This brief records a search for the share of Zn replaced by Mg that brings the volume per atom of Zn4CoO5 (Immm) to 9.573 Å³, to within 0.030 Å³, using PBE as implemented in VASP. Results can be obtained at 0, 25, 50, 75 and 100 %. Intermediate or additional settings are not available.

A first calculation is made at 0 %, with the result 10.097 Å³.

An extreme setting was used for the first run, and the resulting value exceeded the target. The remaining settings all lie on one side of it. Of these, 50 % came next and gave 9.839 Å³.

Moving further in the same direction, the next run is made at 75 %, with the result 9.695 Å³.

A linear estimate from the last two results places the target near 96 %. At 100 %, the closest setting available, the value is 9.562 Å³.

The search is complete after four runs: 100 % gives 9.562 Å³, meeting the target.

The runs described above are collected in the table that follows, ordered as they were performed.

```
share replaced (%)  volume per atom (Å³)
0                                 10.097
50                                 9.839
75                                 9.695
100                                9.562
```